We want to find the biaxial strain in the (0001) plane at which TiZnO3 (R-3) has a mean nearest-neighbour distance of 1.9080 Å, give or take 0.0010 Å. The runs use PET-OMat-S in UPET 0.3.1. For this question the available settings are -1.2, 0, +1.2 and +2.4 %. Intermediate values cannot be run.

The first run, at 0 %, gives 1.9174 Å.

The result so far is too high, and stretching a crystal usually moves its atoms apart. On that basis the search continues with -1.2 %, which returns 1.9085 Å.

This is within the tolerance, so the search ends here.